**Matching a desired minimum direct gap within crystals of space group R3 that contain nitrogen**

Which of 10 crystals of space group R3 that contain nitrogen has a minimum direct gap of 0.62 eV, within 0.10 eV? To answer this, the minimum direct gap is calculated candidate by candidate at the r2SCAN level using VASP.

For each candidate, the volume per atom is already available from earlier calculations and is reported below.

```
candidate,volume per atom (Å³)
GaIn5N6,14.9
Ga5InN6,12.1
Si3Ge3N8,10.4
Mg2Ge2N3Cl3,15.2
AlIn5N6,14.6
Ga2BN3,9.4
In5BN6,13.4
Zn2Ge2N3Cl3,14.7
Hg2Ge2N3Cl3,17.3
ScIn5N6,15.4
```

In the case of crystals of space group R3 that contain nitrogen, earlier work shows that a larger volume per atom is largely associated with a smaller minimum direct gap, and the search is steered accordingly. For the first candidate, Mg2Ge2N3Cl3, the calculated minimum direct gap is 2.23 eV. With the value too high, a larger volume per atom is sought, and Hg2Ge2N3Cl3 (17.3 Å³) is selected. It returns 0.62 eV. Agreement with 0.62 eV is achieved within the tolerance, identifying this crystal as the one sought.